Calculations with Stillinger-Weber in LAMMPS were used to find the share of Se replaced by S at which the density of Hg2TeSe (P3m1) came to 8.14 g/cm³, to within 0.01 g/cm³. Runs were available for 0, 25, 50, 75 and 100 %, and only for these.

Starting at 75 %, the calculation returned 8.07 g/cm³. A second run was made at 25 %, because the value was too low and one run did not show the direction. This run gave 8.14 g/cm³. The result lay within the tolerance of the target, so no further runs were made.